### What pressure gives GeO2 (P3_221) the wanted volume per atom

Question: at which pressure does the volume per atom of GeO2 (P3_221) reach 13.0 Å³, within 0.1 Å³? I answer it with AM05 calculations in Quantum ESPRESSO. The settings available to me are 0, 1.5, 3 and 4.5 GPa, and no others.

The first setting I try is 0 GPa. Result: 14.0 Å³. The value so far is too high. Since pressure lowers the volume per atom, I moved to 1.5 GPa, which gives 13.5 Å³.

Taking the last two points as a straight line puts the target at roughly 3.0 GPa, so I go to 3 GPa, the nearest setting. It gives 13.0 Å³. That is inside the tolerance, and I need no further runs.